Here the question is which crystal among 15 crystals that contain tin reaches a minimum direct gap of 2.11 eV, within 0.10 eV. We calculate the minimum direct gap candidate by candidate with r2SCAN in VASP. The following table shows the volume per atom for each candidate, as obtained in earlier calculations.

| candidate | structure | volume per atom (Å³) |
|---|---|---|
| Hf2GeSnO8 | Cm | 13.463 |
| WSnO5 | I4mm | 18.630 |
| ZrGe3Sn2O9 | Cmmm | 13.622 |
| GeSnSeS3 | P1 | 27.422 |
| SiSn6O8 | F-43m | 18.528 |
| ZrSnPb2O6 | Amm2 | 14.266 |
| CdCu2SnO4 | C2/m | 13.996 |
| CdSnSe2 | P-4m2 | 33.343 |
| TiSnO4 | Pnc2 | 11.150 |
| CaSnO3 | R3m | 13.147 |
| HfSnPb2O6 | P4/mmm | 13.783 |
| SnPbTeS | R3m | 29.379 |
| Ge3SnO7 | C2 | 12.006 |
| Cs2SnPbBr2Cl4 | I4/mmm | 37.165 |
| ZnSnP2 | P-4m2 | 22.550 |

Earlier results for crystals that contain tin show that those with a larger volume per atom mostly have a smaller minimum direct gap, and we use this to guide the choice of candidates.

The calculation for CaSnO3, our first candidate, yields 3.35 eV. Too high. A crystal with a larger volume per atom should bring us closer, so we try ZnSnP2 with 22.550 Å³, which gives 0.94 eV. From the last two results, a linear estimate gives a volume per atom of roughly 17.985 Å³. Among the candidates left, SiSn6O8 is nearest with 18.528 Å³. The result is 2.04 eV. That makes this crystal the one sought, and no further candidates need to be checked.